Crystals that contain carbon: identification of a crystal with a specified Fermi velocity

Which of 8 crystals that contain carbon has a Fermi velocity of 7.496 ×10⁵ m/s within 0.200 ×10⁵ m/s? To answer this, the Fermi velocity was calculated candidate by candidate using r2SCAN in VASP. The calculations used crystal structures that had been relaxed with LDA.

Known values of the mean atomic mass for the candidates are as follows.

\begin{tabular}{lr}
\hline
candidate & mean atomic mass (u) \\
\hline
PbC (NiAs type) & 109.61 \\
HfMoCO (P3m1) & 75.61 \\
TaC (zinc blende) & 96.48 \\
Hf2BC (R-3m) & 94.95 \\
TiVCN (R3m) & 31.21 \\
Ti2CN (R-3m) & 30.44 \\
SrSiCO (P3m1) & 35.93 \\
Hf2CN (R-3m) & 95.75 \\
\hline
\end{tabular}

Among crystals that contain carbon, a higher mean atomic mass has mostly gone with a higher Fermi velocity in earlier results, and the selection was made accordingly. The first candidate is SrSiCO, with a Fermi velocity of 1.529 ×10⁵ m/s. Since the value falls short of the target, PbC was taken next because of its higher mean atomic mass of 109.61 u. The result is 7.464 ×10⁵ m/s. The result matches the target of 7.496 ×10⁵ m/s within the tolerance, so this is the crystal sought.